Question: which thickness of a film with (010) faces gives Ta3CN2 (Amm2) a mean nearest-neighbour distance of 2.055 Å, to within 0.002 Å? Runs with Quantum ESPRESSO at the PBEsol level settle it. The calculations are limited to 4.6, 9.2, 13.7 and 18.3 Å.

Starting at 9.2 Å, we obtain 2.042 Å.
Since the value is too low and one run leaves the direction open, we test 4.6 Å and get 2.010 Å.
Wrong direction, so we switch to 13.7 Å on the other side and obtain 2.054 Å.
That matches 2.055 Å within tolerance, so the search stops here, after three runs.